The task is to find which of 9 films that contain antimony has an ionisation energy of 6.8 eV, within 0.1 eV. Single-candidate runs with PBE+D3 in SIESTA 5.4.2 are used. The calculations used structures previously relaxed with PBEsol. For each candidate, the band gap from earlier calculations is as follows.

```
candidate           crystal structure    film  band gap (eV)
AlIn2SbAs2(010)                  Imm2   4.3 Å            1.1
Al2GaInSb4(010)                    Cm   8.8 Å            0.7
Al3Ga2SbAs4(11-20)                R3m   8.2 Å            0.9
SbPO4(010)                     P2_1/m  14.6 Å            3.6
In5BiSb4(11-20)                   R3m   7.0 Å            0.2
ZnSnSb2(110)                    I-42d   4.4 Å            0.6
GaBSbAs(11-20)                    R3m   7.7 Å            0.7
In5Sb2P3(100)                   I-4m2   8.7 Å            0.8
In5SbAs4(100)                   I-4m2   4.4 Å            1.3
```

Earlier results for films that contain antimony show that those with a larger band gap mostly have a higher ionisation energy. This guides the choice of candidates. The first candidate is ZnSnSb2(110). Its ionisation energy comes out as 4.7 eV. The result is too low. SbPO4(010), with a larger band gap of 3.6 eV, follows and gives 6.8 eV. With a deviation from 6.8 eV inside the tolerance, this crystal is the one sought.